This search looks for the strain along [100] under uniaxial stress that gives CoNi2PdGe4 (Pm) a uniaxial stress of 1.48 GPa, within 0.10 GPa. All runs use PBEsol in Quantum ESPRESSO 7.5. Only a fixed set of settings is available for runs, namely -1.5, -0.75, +0.75 and +1.5 %.

The first result, at -1.5 %, is -1.27 GPa. Running -0.75 % next gives -0.72 GPa. The choice of side comes from the fact that more stretching needs more tensile stress, and the value before it was too low. A straight line through the last two runs reaches the target at about +2.25 %. The nearest available setting is +1.5 %, which gives 1.53 GPa. With that, the result is inside the tolerance and no further runs are needed.